Searching crystals that contain oxygen for a chosen Young's modulus

This part looks for a crystal among 9 crystals that contain oxygen whose Young's modulus is 78.09 GPa, with a tolerance of 4.00 GPa. Candidates are calculated one after the other with MACE-MPA-0, using MACE. The volume per atom of each candidate is already known from earlier calculations and is listed in the table below.

| candidate | volume per atom (Å³) |
|---|---|
| LiAgB2O4 (I-4) | 8.9 |
| LiAl4Ag3O8 (C2) | 13.0 |
| BaSrCd2As4O14 (P1) | 15.0 |
| TiNbV2O8 (P2/m) | 11.1 |
| BaRuO3 (cubic perovskite) | 13.4 |
| LaCeO3 (P3m1) | 15.9 |
| Nb2O5 (Pbam) | 17.7 |
| YGaCu2O4 (P-3m1) | 13.8 |
| Ca3ZnO4 (Cmmm) | 13.1 |

Among crystals that contain oxygen, the Young's modulus has mostly been found to decrease as the volume per atom becomes larger in earlier results, so this helped decide which candidate to try next.

For the first candidate, YGaCu2O4, the calculated Young's modulus is 82.28 GPa. The result lies above the target, so LaCeO3 is tried next, as its volume per atom is larger (15.9 Å³). It gives 75.61 GPa. Since this lies within the tolerance, this crystal is the one being searched for.